### Search over biaxial strain in the (001) plane for a target in-plane stress in ScTaPb2O6 (Pmm2)

This search aimed to find the biaxial strain in the (001) plane that brings the in-plane stress of ScTaPb2O6 (Pmm2) to 1.14 GPa, within 0.20 GPa. All runs used MACE-MPA-0 in MACE. Runs were only possible at -1, -0.5, +0.5 and +1 %.

The first run, at +1 %, gave 2.20 GPa. Because more stretching needs more tensile stress and the last result was too high, the next setting followed directly: −0.5 %. Its run gave −1.06 GPa.

A straight line through the last two runs reached the target at about +0.51 %. The nearest available setting was +0.5 %, which gave 1.09 GPa. It lay within the tolerance, and the search stopped there.

Below, the runs described so far are listed in the order they were carried out.

```
strain (%)  in-plane stress (GPa)
1                            2.20
−0.5                        −1.06
0.5                          1.09
```